The goal is to find the biaxial strain in the (11-20) plane that brings the mean nearest-neighbour distance of SiC (P6_3mc) to 1.8917 Å, with a tolerance of 0.0020 Å. Each run is a PBEsol calculation in the unnamed plane-wave code. You can only run the calculation at the following settings: -2.4, -1.2, 0, +1.2 and +2.4 %.

Our first run is at -2.4 %. The result is 1.8541 Å.

We move to 0 %, since the value so far is too low and stretching a crystal usually moves its atoms apart. This run gives 1.8852 Å.

The result moved the right way without reaching the target. A run further on, at +1.2 %, gives 1.8926 Å.

The result is within the tolerance, and the search is finished after three runs.

For exactly 1.8917 Å, interpolating between the runs gives a setting of about +1.05 %.